**Finding a suitable work function among films that contain silicon**

Which of 12 films that contain silicon has a work function of 5.29 eV, to within 0.04 eV? We calculate the work function for one candidate at a time, using LDA in VASP. Earlier calculations give the mean nearest-neighbour distance for every candidate, as shown here.

```
candidate           crystal structure                    film  mean nearest-neighbour distance (Å)
W3Mo3Si2Ge4(10-10)                  –  8 Å, Si at the surface                                 2.48
ZrVSi2(100)                    Pmn2_1                   5.5 Å                                 2.44
CoSi2(111)                   fluorite                  15.3 Å                                 2.28
TiCoNi2Si2(010)                Pmc2_1                   6.8 Å                                 2.29
NiSi2(111)                   fluorite                  15.6 Å                                 2.30
WSiGe(110)                       I4mm                  11.6 Å                                 2.54
TiVCo2Si2(010)                 P2_1/m                   7.2 Å                                 2.28
MoSiGe(110)                      I4mm                   6.8 Å                                 2.55
WMoSi4(100)                      C2/m                  15.6 Å                                 2.55
Co3Ni2Si10(001)                  C2/m                   8.0 Å                                 2.27
TiMoSi2(010)                   P2_1/m                   7.9 Å                                 2.45
WSi2(0001)                     P6_222                  11.0 Å                                 2.48
```

Among films that contain silicon, a larger mean nearest-neighbour distance has mostly gone with a smaller work function in earlier results, and this helps us decide what to try next.

Our first calculation is for NiSi2(111), and it gives 4.75 eV.

We are below the target, so we go to Co3Ni2Si10(001), whose mean nearest-neighbour distance is smaller at 2.27 Å. This gives 5.29 eV.

This lies within the tolerance, so we have found our crystal after two runs.